Biaxial strain in the (001) plane as a control on the volume per atom of SiO2 (C2/c)

Which biaxial strain in the (001) plane gives SiO2 (C2/c) a volume per atom of 11.345 Å³, within 0.040 Å³, is the question here, and calculations with PBEsol in the unnamed plane-wave code settle it. Only the settings -4.5, -3, -1.5 and 0 % enter the calculations, so the answer must come from among them.

Starting at -4.5 %, we find 10.835 Å³. The search now has a value that is too low. Because stretching a crystal usually gives it more volume, it turns to -1.5 %, and this run produces 11.323 Å³. The value now falls within the tolerance, which ends the search after two runs.